The search covers 12 films that contain aluminium. The goal is an electron affinity within 0.04 eV of 4.67 eV, computed with PBE+D3(BJ) in GPAW 26.7.0 for one candidate after another. All structures were taken from an earlier relaxation with PBEsol. From earlier calculations, the candidates have the following band gaps:

| candidate | crystal structure | film | band gap (eV) |
|---|---|---|---|
| AlGa2N3(010) | Imm2 | 9.5 Å | 2.14 |
| Al3GaP4(010) | Cm | 5.8 Å | 1.24 |
| AlGa2BAs4(11-20) | P3m1 | 7.7 Å | 1.14 |
| Al5AsP4(100) | I-4 | 8.7 Å | 0.58 |
| Al2InAsP2(100) | Imm2 | 4.0 Å | 1.98 |
| Al2PN(11-20) | R3m | 3.4 Å | 2.79 |
| AlIn4Sb3As2(010) | Cm | 8.9 Å | 0.96 |
| Al4AsP3(010) | Cm | 9.8 Å | 0.92 |
| AlGaInP3(010) | Imm2 | 9.9 Å | 0.94 |
| GaAlAs2(11-20) | R3m | 18.0 Å | 0.89 |
| AlGa2SbAs2(11-20) | P3m1 | 8.2 Å | 0.84 |
| GaAlN2(11-20) | P3m1 | 4.7 Å | 1.67 |

Among films that contain aluminium, a larger band gap has mostly gone with a smaller electron affinity in earlier results, and the search uses this.

Al2PN(11-20) is calculated first and gives 2.95 eV.

The last result is below the target, so Al5AsP4(100) follows, whose band gap of 0.58 eV is smaller. It yields 4.66 eV.

This crystal is the one that was looked for, so the search ends after two runs.